## Selection of films that contain sulfur with a given ionisation energy

Using MS2 in VASP, the ionisation energy of 10 films that contain sulfur is calculated one candidate at a time until one lies within 0.080 eV of 6.056 eV. All calculations start from structures relaxed with r2SCAN.

For each candidate, the band gap from earlier calculations is given in the table.

```
candidate       crystal structure    film  band gap (eV)
MgPbSeS(11-20)              P-6m2   9.9 Å           1.23
SnS2(110)                   I-42d  13.6 Å           1.95
CaSO4(100)                   Cmcm  10.5 Å           6.10
Zn2CdSeS2(100)              I-4m2   9.9 Å           2.05
MgCdSeS(11-20)               P3m1  12.5 Å           2.27
CdHgSeS(11-20)                R3m   8.5 Å           1.25
HfSnS4(110)                  Imma  10.4 Å           1.43
Cd2SeS(11-20)                P3m1   4.2 Å           2.54
Pb2SeS(110)                P4/mmm  12.0 Å           1.34
Tl3AsSe2S(010)                 Cm  14.4 Å           1.23
```

The choice is guided by earlier results for films that contain sulfur, in which a larger band gap mostly coincides with a higher ionisation energy. For the first candidate, MgPbSeS(11-20), the ionisation energy comes out as 5.236 eV. This lies below the target. With its larger band gap of 2.54 eV, Cd2SeS(11-20) is calculated next and gives 6.185 eV. Joining the last two results by a straight line gives about 2.36 eV as the band gap for the target. MgCdSeS(11-20), with 2.27 eV, is nearest among those left and gives 6.039 eV. The crystal matches the target value 6.056 eV within the tolerance, which ends the search.